For SiC (wurtzite), the biaxial strain in the (0001) plane is sought at which the density comes to 3.111 g/cm³ (within 0.008 g/cm³). Calculations with PBE in ABINIT 10.8.3 were used for this. The available settings are limited to -0.75, 0, +0.75 and +1.5 %.

The initial run was done at 0 % and yields 3.176 g/cm³. The value so far is too high. Since stretching a crystal usually lowers its density, the next run uses +0.75 %, which gives 3.133 g/cm³. The direction was correct but the step was too short. At +1.5 %, further along, 3.091 g/cm³ is obtained. The closest result is 3.091 g/cm³, obtained with +1.5 %, and it is still outside the tolerance. The target of 3.111 g/cm³ lies between the results for +0.75 % and +1.5 %, which are neighbouring settings, so no further setting can be tried. Linear interpolation gives about +1.14 % as the point where the target would be reached.

All runs described above are listed below in the order in which they were carried out.

```
strain (%),density (g/cm³)
0,3.176
0.75,3.133
1.5,3.091
```